Which of 14 silicon-doped crystals has a substitution energy of -1.819 eV, within 0.200 eV? Candidates are calculated one after another with SevenNet-l3i5 in SevenNet. Below, the change in volume per atom of each candidate is given as found in earlier calculations.

```
candidate    crystal structure                                                                defect  change in volume (%)
BaCu2AsP                  I4mm                                            Si-doped, cell of 25 atoms                 -2.32
YSc4N5                    R-3m                                            Si-doped, cell of 30 atoms                  3.86
AlBO3                     R-3c                                            Si-doped, cell of 40 atoms                  1.70
ZnGeN2                     R3m  Si-doped, −0.8% biaxial strain in the (0001) plane, cell of 28 atoms                  2.98
GaCo                 CsCl type                                            Si-doped, cell of 32 atoms                 -0.51
FeCo                 CsCl type                                            Si-doped, cell of 32 atoms                 -2.90
Ge                       Pm-3m                                            Si-doped, cell of 32 atoms                 -0.56
GeSn                      P3m1                                            Si-doped, cell of 24 atoms                 -0.83
BSb                zinc blende                                            Si-doped, cell of 32 atoms                  3.13
Al2BAs3                   P3m1                                            Si-doped, cell of 36 atoms                  1.97
Al5InSb3As3               P3m1                                            Si-doped, cell of 48 atoms                 -1.14
ScGa2N3                 P6_3mc                                            Si-doped, cell of 48 atoms                  2.31
InAlN2                      Cm   Si-doped, +1% biaxial strain in the (10-10) plane, cell of 32 atoms                  2.50
Ga3Sb2As                  Imm2                                            Si-doped, cell of 30 atoms                 -0.55
```

Earlier results for silicon-doped crystals show that those with a larger change in volume per atom mostly have a higher substitution energy. This guides the choice among the candidates.

A first calculation, for Si-doped ScGa2N3, yields 3.597 eV. Since the result exceeds the target, Si-doped FeCo follows, its change in volume per atom being smaller at -2.90 %. The result is -1.826 eV. After two runs, Si-doped FeCo is found to meet the target with a result of -1.826 eV.